The target is a bulk modulus of 129 GPa, within 6 GPa. The candidates are 10 crystals that contain oxygen. Each run uses MACE-MPA-0 in MACE 0.3.16 on one candidate.

Earlier calculations give the formation energy for every candidate. They are listed below.

| candidate | structure | formation energy (eV/atom) |
|---|---|---|
| La4S5O | Cm | −2.3992 |
| Ca2TaBiO6 | C2/m | −2.6910 |
| GeO2 | P3_221 | −1.7903 |
| Hf4Si2GeSnO16 | P-4m2 | −2.9854 |
| InCuSO | Pmm2 | −0.7158 |
| Ga4CO4 | Cmc2_1 | −1.4017 |
| Y2ScAu3O6 | C2/m | −2.3296 |
| Al8C4S3O | R3m | −0.7155 |
| Zn3CuO4 | P3m1 | −1.3010 |
| TiAl2GaO6 | R3 | −2.7767 |

Within crystals that contain oxygen, the bulk modulus is mostly lower where the formation energy is higher. This rule from earlier results directs the search.

The search starts with Ga4CO4. The result is 77 GPa.

The target is higher than this. A lower formation energy is needed. Y2ScAu3O6, with −2.3296 eV/atom, yields 115 GPa.

A straight line through the last two results puts the target at a formation energy of about −2.6715 eV/atom. Among the remaining candidates, Ca2TaBiO6 comes nearest, at −2.6910 eV/atom. It gives 133 GPa.

This is within the tolerance. This crystal is the one sought.